We sought the biaxial strain in its plane at which the maximum zone-centre phonon frequency without LO shift of ZrNCl (single layer) reaches 707.2 cm⁻¹ within 5.0 cm⁻¹, using PBEsol calculations in VASP. Calculations are available only at the following settings: -2.4, -1.2, 0, +1.2 and +2.4 %.

We began at 0 %, which yields 648.4 cm⁻¹. This lies below the target. A second run at +1.2 %, needed to determine the direction of change, yields 620.0 cm⁻¹. Drawing a straight line through the two most recent runs gives an estimate of about -2.5 %. The nearest setting available is -2.4 %, which yields 704.1 cm⁻¹. The result is within the tolerance, so no further runs were required.